This search looks for the biaxial strain in its plane that gives Ge2TeSe (single layer) a band gap of 0.648 eV ± 0.020 eV. The runs are made with LDA in CP2K. Runs are possible only at 0, +1.5, +3 and +6 %.

At 0 %, the first calculation gives 0.409 eV. The first run used an end setting. Its result is too low. So the remaining candidates all lie on one side. The run at +1.5 % comes next. It yields 0.553 eV. A straight line through the last two runs reaches the target near +2.5 %. The nearest available setting is +3 %, which gives 0.658 eV. This matches the target of 0.648 eV within the tolerance. The search stops here.

The runs, in the order in which they were made, are as follows.

| strain (%) | band gap (eV) |
|---|---|
| 0 | 0.409 |
| 1.5 | 0.553 |
| 3 | 0.658 |